The task is to identify which of 9 crystals that contain iodine has an effective hole mass of 0.5 mₑ, within 0.1 mₑ. The effective hole mass is calculated for one candidate at a time with GLLB-SC in GPAW 26.7.0. Prior to these calculations, all structures were relaxed with rev-vdW-DF2. The table below lists the band gap of each candidate, as known from earlier calculations.

| candidate | band gap (eV) |
|---|---|
| PbI2 (R-3m) | 3.720 |
| CdGe2I6 (P-3m1) | 2.820 |
| SrPbSbI (R3m) | 2.104 |
| CdSnI2Br2 (C2/m) | 2.645 |
| CdSnI4 (C2/m) | 2.399 |
| SrPbAsI (R3m) | 2.359 |
| GeSnPI (Pmn2_1) | 1.500 |
| Ge2IN (Pmn2_1) | 1.369 |
| HgPI2N (Amm2) | 1.772 |

For crystals that contain iodine, earlier results indicate that the effective hole mass is mostly larger where the band gap is larger. This trend is used to select the next candidate.

1. For HgPI2N, the first candidate, the calculated effective hole mass is 0.8 mₑ.
2. To lower the result, the next crystal has a smaller band gap: Ge2IN, at 1.369 eV. Its calculation gives 0.5 mₑ.

The search is therefore complete, with this crystal as the result after two runs.